Which of 10 crystals of space group Cm that contain carbon comes to a bulk modulus of 130 GPa, give or take 9 GPa? To find out, MACE-MPA-0 calculations in MACE 0.3.16 are run for one candidate at a time. The following table gives, for each candidate, the formation energy obtained in earlier calculations.

```
candidate    formation energy (eV/atom)
Hf3Nb3C5                         -0.808
HfTa3NbC5                        -0.246
Ge2B12C                           0.145
In6Te2C3S                         0.410
Si3Ge2Sn3C4                       0.442
HfCrCN                           -0.759
Hf2Ta3NbC6                       -0.786
Zr2Hf4CN5                        -1.697
Si4Sn5C3                          0.403
Hf2Ta3CrC6                       -0.639
```

Within crystals of space group Cm that contain carbon, previous results suggest that a higher formation energy usually comes with a lower bulk modulus, so the formation energy serves as a guide. First to be calculated is In6Te2C3S, which comes out at 33 GPa. As the result is too low, the search moves to a lower formation energy and takes Ge2B12C (0.145 eV/atom), which comes out at 130 GPa. This result lies within the tolerance, and the crystal is the one sought.